# Search over share of Sn replaced by C for a target density of Si5Sn (P3m1)

At which share of Sn replaced by C does the density of Si5Sn (P3m1) reach 3.057 g/cm³, within 0.020 g/cm³? GFN1-xTB calculations in tblite 0.8.0 answer this. Calculations are limited to the settings 0, 25, 50 and 75 %.

The run at 25 % comes first and returns 2.980 g/cm³. Too low. With a single point the direction is unknown, so we try 75 %, which gives 2.571 g/cm³.

The value moved away from the target, so we turn around and try 0 %, which gives 3.066 g/cm³. The result is close enough to 3.057 g/cm³, and the search ends here. For exactly 3.057 g/cm³, interpolation between the runs suggests about 2.6 %.